## Searching over the biaxial strain in the (0001) plane for a wanted density of Li4TaV2BiO12 (R3)

Which biaxial strain in the (0001) plane gives Li4TaV2BiO12 (R3) a density of 5.456 g/cm³? A result within 0.009 g/cm³ counts as a hit. Runs are made with MACE-MPA-0 in MACE. Only a fixed set of settings is available. These are 0, +0.8, +1.6 and +2.4 %.

The first setting tried is 0 %. It yields 5.577 g/cm³. So far the result is too high. Since stretching a crystal usually lowers its density, we move to +1.6 %. The result is 5.452 g/cm³. This value is close enough to the target. No further runs are needed. By interpolation between the runs, the value 5.456 g/cm³ lies at about +1.549 %.